# Adjusting biaxial strain in the (0001) plane to reach a target volume per atom for WMo7N8 (P3m1)

The task is to find the biaxial strain in the (0001) plane at which WMo7N8 (P3m1) has a volume per atom of 9.776 Å³, to within 0.010 Å³. I use PBEsol in the unnamed code for the runs. Calculations can be run at -0.5, 0, +0.5 and +1 %, but not at values in between or beyond these.

The run at 0 % comes first and gives 9.847 Å³.
So far the result has been too high. Stretching a crystal usually gives it more volume, which is why I chose −0.5 % for the next run. The result was 9.778 Å³.
The value is within the tolerance, which completes the search in two runs.